Goal: find the share of P replaced by As at which Al3In2P5 (Imm2) has a volume per atom of 24.02 Å³, give or take 0.10 Å³. Method: PBEsol in the unnamed plane-wave code. Calculations were possible at 0, 40, 60, 80 and 100 %, and at no other settings.

Run 1 at 0 % comes out at 22.26 Å³. First run: an extreme setting, and the value is too low. There is nothing further out in that direction, so the search moves the other way. 60 % gives 23.72 Å³. Drawing a straight line through the last two results puts the target near 72 %. I ran the nearest setting, 80 %, and got 24.24 Å³. This search ends without a match. The target, 24.02 Å³, falls between the results for the neighbouring settings 60 % and 80 %, and neither is close enough. 80 % comes nearest, with 24.24 Å³. A linear estimate puts the target at roughly 72 %.